Among 11 films that contain silver, one with a band gap of 2.48 eV is sought, within 0.06 eV. The band gap comes from HSE06 runs in the unnamed plane-wave code, one candidate after the other. From earlier calculations, the mean nearest-neighbour distance is known for every candidate:

```
candidate        crystal structure    film  mean nearest-neighbour distance (Å)
BaAgSeF(100)                P4/nmm   4.3 Å                                 2.58
GaAg2BS4(100)                  I-4  13.7 Å                                 2.12
Mg2AlAgS4(100)               I-42m   5.7 Å                                 2.28
AgSbS(100)                    Pnma   6.2 Å                                 2.43
InCdAgSe3(010)                  Cm   6.4 Å                                 2.57
AlAgO2(10-10)             P6_3/mmc   5.0 Å                                 1.90
Ag2SO3(001)                 P2_1/c   9.4 Å                                 1.76
Ag2SiSe3(010)               Cmc2_1  10.8 Å                                 2.36
CdAg2SiS4(100)               I-42m   8.3 Å                                 2.24
BeAg2SnS4(100)                 I-4  14.1 Å                                 2.23
Ag2SnTe2Se(010)             Cmc2_1  20.1 Å                                 2.68
```

In earlier results for films that contain silver, mean nearest-neighbour distance and band gap mostly move in opposite directions. A candidate with a larger mean nearest-neighbour distance is therefore expected to have a smaller band gap.

For GaAg2BS4(100), the first candidate, the band gap comes out as 2.19 eV.

Too low. Next comes AlAgO2(10-10), with a smaller mean nearest-neighbour distance of 1.90 Å. Result: 2.49 eV.

That matches 2.48 eV within the tolerance. The search stops after two runs.